Goal: a volume per atom of 25.797 Å³ for Si4Ge4Sn3Pb (Cm), within 0.020 Å³, by choice of strain along [010] under uniaxial stress. The runs are done with r2SCAN in VASP 6.6.1. Only the settings -1, -0.5, 0, +0.5 and +1 % are available for runs.

A first run at 0 % returns 25.876 Å³.

The value so far is too high. Since stretching a crystal usually gives it more volume, the next run uses −0.5 %. It gives 25.802 Å³. The result lies within the tolerance, and the target of 25.797 Å³ is met after two runs.